The aim of this part of the work was to locate the strain along [001] under uniaxial stress for which the volume per atom of SiO2 (rutile) equals 8.021 Å³ within a tolerance of 0.004 Å³. The calculations were carried out with PET-OMat-S in UPET 0.3.1. Since runs are possible only at -3, -2, -1 and 0 %, the answer is restricted to these values.

We began at 0 %, where the calculation yields 8.050 Å³. It is known that stretching a crystal usually gives it more volume. As the current result was too high, this pointed to -2 % as the next setting, and the run there gave 7.995 Å³. From a linear estimate through the previous two runs, the target should lie at about -1.1 %. The closest setting that can be used is -1 %, and it gives 8.023 Å³. This is close enough to the target of 8.021 Å³ to fall within the tolerance, which ended the search.